At which biaxial strain in the (0001) plane does the density of W3MoSeS7 (P3m1) hit 7.60 g/cm³, within 0.02 g/cm³? We find out by running PBE+D3(BJ) calculations in GPAW 26.7.0. The settings available for runs are -1, 0, +1 and +2 %, and only those.

Starting point: +2 %, which gives 7.22 g/cm³. So far the result is too low. We know that stretching a crystal usually lowers its density, so that points to +1 % as the next setting. It gives 7.34 g/cm³. The straight line through the two most recent runs hits the target around -1.2 %. At -1 %, the nearest available setting, we get 7.59 g/cm³. Done. At -1 % the result is 7.59 g/cm³, close enough to 7.60 g/cm³, and it took three runs.